**Search over pressure for a target lattice parameter a of Li (bcc)**

The question addressed was at what pressure the lattice parameter a of Li (bcc) would be 3.3946 Å, with a tolerance of 0.0070 Å. It was answered by a series of PBE calculations in Quantum ESPRESSO. No settings other than 0, 0.5, 1 and 2 GPa could be used for the runs.

A first calculation was carried out at 0 GPa and gave 3.4366 Å. The current value was too high, and because pressure usually shortens the lattice parameters, the search turned to the side this implied. At 1 GPa the result was 3.3636 Å. Drawing a straight line through the two most recent results gave an estimate of about 0.58 GPa. At 0.5 GPa, the nearest setting available, the value was 3.3980 Å. This met the target of 3.3946 Å within the tolerance, and no further runs were made.